This search concerns KLaHfNbO6 (F-43m): which pressure gives a density of 6.984 g/cm³, within 0.008 g/cm³? Each run is a PBEsol calculation in Quantum ESPRESSO 7.5. Only the settings 0, 1.5, 3 and 4.5 GPa are available, so the search is limited to these values.

Run one is at 1.5 GPa. It gives 6.886 g/cm³. Because pressure raises the density and the current value is too low, the next setting to try is 3 GPa. This yields 6.938 g/cm³.

Following a straight line through the two latest results, the target should lie near 4.3 GPa. The run at 4.5 GPa, the nearest setting, gives 6.989 g/cm³. That result is close enough to the target of 6.984 g/cm³, and we stop after three runs.